For Si4Ge (R3m), the band gap depends on the strain along [0001] under uniaxial stress. We look for the setting that gives 0.38 eV, within 0.01 eV, using PBEsol in VASP. Not every setting can be computed. The runs are limited to 0, +1, +2 and +3 %.

Our first run is at 0 %. It yields 0.42 eV.

The first setting tried was the outermost one available. The value it produced was too high. Only one direction is left open. The next run uses +2 % and returns 0.34 eV.

A linear estimate from the last two runs puts the target at about +1.0 %. The closest setting we can use is +1 %, and it gives 0.38 eV.

That is close enough to 0.38 eV, and we can stop here.